Task: find the strain along [1-100] under uniaxial stress that brings the minimum direct gap of GaSe (P-6m2) to 2.251 eV. The result may deviate by 0.020 eV. We compute with HSE06+D3 in VASP. The search is limited to the settings -3.6, -2.4, -1.2 and 0 %.

First run: at 0 %, the value is 1.909 eV. An extreme setting was tried first. The value there is too low. Only one direction is left open. Setting -2.4 % is run next. It yields 2.150 eV.

A straight line through the last two runs reaches the target at about -3.4 %. The nearest available setting is -3.6 %. It gives 2.249 eV. The target of 2.251 eV is met within the tolerance. The search stops here.